What strain along [010] under uniaxial stress puts the density of MgGeO3 (Cmcm) at 5.016 g/cm³? Within 0.004 g/cm³ is good enough. We try settings one by one with PET-OMat-S in UPET. The choices are 0, +0.75, +1.5 and +2.25 %. Those are the only settings we can run.

Start with 0 %. It comes out at 5.068 g/cm³. Right now we are too high. Here is the physics: stretching a crystal usually lowers its density. That points to +0.75 %. The result is 5.041 g/cm³. The straight line through the last two results reaches the target near +1.44 %. So next is +1.5 %, the closest we have. That gives 5.013 g/cm³. Close enough to 5.016 g/cm³. We can stop.